Problem: find the biaxial strain in the (0001) plane for which the minimum direct gap of BN (wurtzite) equals 8.31 eV within a tolerance of 0.02 eV. Calculations use PBE in CP2K. Consider only -0.75, 0, +0.75 and +1.5 %, since runs at any other setting are not possible here.

We begin at +1.5 % and obtain 8.01 eV.

The first value is too low, and it was obtained at an end of the range. Only one direction is left. Setting 0 % gives 8.24 eV.

Drawing a straight line through the last two results puts the target near −0.46 %. The closest setting available is −0.75 %. It gives 8.31 eV.

This meets the target of 8.31 eV within the tolerance. The search ends after three runs.